Calculations at the PBEsol level with Quantum ESPRESSO were used to find the thickness of a film with (10-10) faces for which the density of states near the Fermi level of Ta2NbN3 (P-62m) equals 0.410 states/eV per atom to within 0.030 states/eV per atom. Runs can be performed only at the settings 4.5, 9, 13.5 and 18 Å, and no intermediate values are accessible.

At 9 Å, a value of 0.491 states/eV per atom was obtained. The value was too high. To establish the direction of the change, a further run was carried out at 18 Å, which gave 0.310 states/eV per atom. The target lies between the results at 9 Å and 18 Å, so 13.5 Å was chosen next. It gave 0.397 states/eV per atom. This is within the tolerance, and the search was therefore ended.